This search looks for the strain along [0001] under uniaxial stress at which SiSn2Pb (R3m) has a density of 6.110 g/cm³, within 0.007 g/cm³. Each run uses PBEsol in VASP. Runs are available only at -2, -1, 0, +1 and +2 %.

At 0 %, the first run gives 6.076 g/cm³. The last result was too low. The next setting was chosen on the side indicated by a known effect. That effect is that stretching a crystal usually lowers its density. With -2 %, the value is 6.142 g/cm³.

The last two runs, joined by a straight line, point to about -1.0 %. The next run is at -1 %, the nearest setting. It gives 6.109 g/cm³. This is within the tolerance of the target, so the search stops.